### ZnS (zinc blende): finding the pressure that gives a chosen density

The target is a density of 4.433 g/cm³ for ZnS (zinc blende), to within 0.010 g/cm³. Runs with r2SCAN+D3(BJ) in GPAW at different values of the pressure are used to locate it. The calculations are restricted to the following settings: 0, 1.5, 3, 4.5 and 6 GPa.

We begin at 0 GPa, which yields 4.226 g/cm³. With the value too low, the choice of the next setting follows from the fact that pressure raises the density. Accordingly, 1.5 GPa is tried next, and it yields 4.300 g/cm³. From a straight line through the latest two values, the target falls at roughly 4.2 GPa. Running the nearest setting, 4.5 GPa, gives 4.436 g/cm³. This lies within the tolerance, which completes the search.